I searched 11 crystals of two elements for one with a maximum zone-centre phonon frequency without LO shift of 107.74 cm⁻¹, allowing 10.00 cm⁻¹ either way. The maximum zone-centre phonon frequency without LO shift of each candidate came from a separate PBE calculation in VASP.

Here is the mean nearest-neighbour distance of each candidate, taken from earlier calculations:

| candidate | mean nearest-neighbour distance (Å) |
|---|---|
| CdS (wurtzite) | 2.57 |
| TlBi2 (P6/mmm) | 3.36 |
| Pd2Pt (I4/mmm) | 2.79 |
| Mg2Ge (antifluorite) | 2.78 |
| SiSn3 (P6_3mc) | 2.69 |
| NbSi (Cmmm) | 2.60 |
| GaAs (rock salt) | 2.70 |
| InCd (WC type) | 3.26 |
| CdSe (zinc blende) | 2.69 |
| Cr2S3 (R-3) | 2.39 |
| ScGa3 (Cu3Au type) | 2.92 |

Among crystals of two elements, a larger mean nearest-neighbour distance has mostly gone with a lower maximum zone-centre phonon frequency without LO shift in earlier results. I used that to guide the choice.

The search begins with CdSe. Its maximum zone-centre phonon frequency without LO shift is 156.39 cm⁻¹. This is more than the target, which points toward a larger mean nearest-neighbour distance. Pd2Pt, with 2.79 Å, gives 188.04 cm⁻¹. Against expectation, the result for Pd2Pt is further from the target. The mean nearest-neighbour distance is evidently not the whole story, so the search continues. Since the result was too high, we chose ScGa3, with a larger mean nearest-neighbour distance of 2.92 Å. It gave 239.12 cm⁻¹. The rule of thumb did not hold for ScGa3, whose value moved away from the target. The mean nearest-neighbour distance is only part of the picture, and the search goes on. To bring the result down, we pick a crystal with a larger mean nearest-neighbour distance, namely InCd (3.26 Å), and obtain 98.18 cm⁻¹. That is close enough to 107.74 cm⁻¹, so the search stops with this crystal.